The aim is to find, among 13 crystals that contain carbon, one whose effective hole mass is 2.02 mₑ to within 0.09 mₑ. Each candidate is calculated in turn with MS2, using VASP. The geometries come from an earlier relaxation with PBEsol. For each candidate, the band gap from earlier calculations is as follows.

\begin{tabular}{lr}
\hline
candidate & band gap (eV) \\
\hline
CaCdC2O6 (R-3) & 4.038 \\
BPC2 (Pmm2) & 0.580 \\
Si3CO8 (C2) & 6.380 \\
Si4SnC5 (I-4) & 1.899 \\
HfTiSi2C4 (P3m1) & 1.141 \\
Si4PbC5 (I-4) & 2.205 \\
TiSiC2 (P3m1) & 1.289 \\
TiSiC2 (R3m) & 1.425 \\
MgCO3 (R-3c) & 5.598 \\
Si4GeC5 (I-4) & 1.758 \\
CaCO3 (R-3c) & 5.621 \\
CdCO3 (R-3c) & 3.197 \\
HfSiC2 (P6\_3mc) & 1.185 \\
\hline
\end{tabular}

To pick the next candidate, it helps that in earlier results for crystals that contain carbon, those with a larger band gap mostly had a larger effective hole mass. The first candidate is CaCO3, and its effective hole mass comes out as 2.71 mₑ. The result is too high, so the next band gap should be smaller. CaCdC2O6 has 4.038 eV. It gives 2.05 mₑ. That fits the target of 2.02 mₑ, so this crystal is the answer.